At which shear strain between [11-20] and [0001] does the minimum direct gap of PtS2 (CdI2 type) reach 0.79 eV, within 0.01 eV? This is determined by calculations with optB88-vdW in CP2K. No settings other than 0, +2.25, +4.5 and +6.75 % were considered in the calculations.

A first run is made at +6.75 %. It gives 0.61 eV. A value that was too low was obtained in the first run, which used one of the two extreme settings. The remaining candidates all lay on one side, and +4.5 % was taken next. The result was 0.67 eV. The target is estimated at about 0.0 % by a straight line through the two latest runs. The nearest setting that can be used is 0 %, and it gives 0.79 eV. This meets the target: at 0 %, 0.79 eV is obtained. In total, three runs were made.